The task is to find the strain along [100] under uniaxial stress at which Sr2HfSnO6 (P4/m) has a band gap of 3.332 eV, within 0.008 eV. The runs use PBE in VASP. The set of possible settings is fixed. It consists of -0.8, 0, +0.8 and +1.6 %.

A first calculation at 0 % yields 3.300 eV.

This is too low. One run does not show the direction. A second run at -0.8 % gives 3.335 eV.

This lies within the tolerance. The search ends.

For exactly 3.332 eV, interpolation gives about -0.731 %.